**Screening crystals that contain caesium for a target band gap**

Which crystal should we pick? The candidates are 13 crystals that contain caesium. The goal is a band gap of 5.854 eV, within 0.200 eV. We compute the band gap of each candidate separately, with PBE0@PBE in GPAW. Before these calculations, each structure was relaxed with PBEsol. The mean atomic mass needs no new calculation. Here are the known values for all candidates.

```
candidate           structure  mean atomic mass (u)
Cs2Te3                 Cmc2_1                129.72
CsSnI3                   Pnma                126.46
Cs2LiBiBr6              Fm-3m                 96.12
Cs2Sn2Pb2O7               P-3                 79.20
CsTlP2S6                 Imm2                 59.16
Cs2LiYCl6               Fm-3m                 57.44
Cs3TaO8                 I-42m                 58.97
Cs2BrCl                P4/mmm                 95.29
CsBaI3                   Pnma                130.19
Cs2CdPbBr6              Fm-3m                106.49
CsCaF3       cubic perovskite                 46.00
CsRbPt3S4                Fmm2                103.54
CsLuS2                   R-3m                 93.00
```

For crystals that contain caesium, past results show a trend. When the mean atomic mass is higher, the band gap is mostly smaller. We let this guide the search.

We start with Cs2CdPbBr6. The result is 3.218 eV.

With the result below the target, the search moved to CsTlP2S6, whose mean atomic mass is lower at 59.16 u, and obtained 3.522 eV.

Since the value is too low, a crystal with a lower mean atomic mass is chosen next. This is CsCaF3, with 46.00 u, and it gives 10.165 eV.

A linear estimate gives a mean atomic mass of about 54.54 u. We choose Cs2LiYCl6, whose mean atomic mass of 57.44 u is the closest remaining. The calculation gives 7.312 eV.

From a straight line through the last two results, we expect the target near a mean atomic mass of 63.29 u. Among those left, Cs3TaO8 is nearest, with 58.97 u. There we get 6.352 eV.

So far, nothing fits. Our rule, applied to the results, narrows the mean atomic mass to the range from 58.97 u to 59.16 u. We have no untried crystal in that range. The best we found was Cs3TaO8, at 6.352 eV.